# Adjusting the pressure to reach a wanted density in MnB2 (P6/mmm)

Problem: at which pressure does the density of MnB2 (P6/mmm) reach 6.027 g/cm³, within 0.020 g/cm³? We answer this with calculations using PBEsol in VASP. Only the settings 0, 5, 10, 15 and 20 GPa are available for the calculations.

We begin at 20 GPa. The result is 6.115 g/cm³.

We have a value that is too high. It is known that pressure raises the density. That points the search toward 15 GPa. With 15 GPa we obtain 6.022 g/cm³.

This lies within the tolerance, so we are done.